Using VASP at the PBEsol level, we search for the strain along [100] under uniaxial stress at which the mean nearest-neighbour distance of WO3 (P4/ncc) equals 1.839 Å within 0.001 Å. Runs could be performed exclusively at 0, +1.2, +2.4 and +3.6 %, and no intermediate settings were considered.

An initial calculation at +3.6 % yields 1.847 Å. The value obtained so far is too high. Since stretching a crystal usually moves its atoms apart, the next run used +1.2 %, which gave 1.839 Å. This value lies within the tolerance, and the search therefore ends after two runs.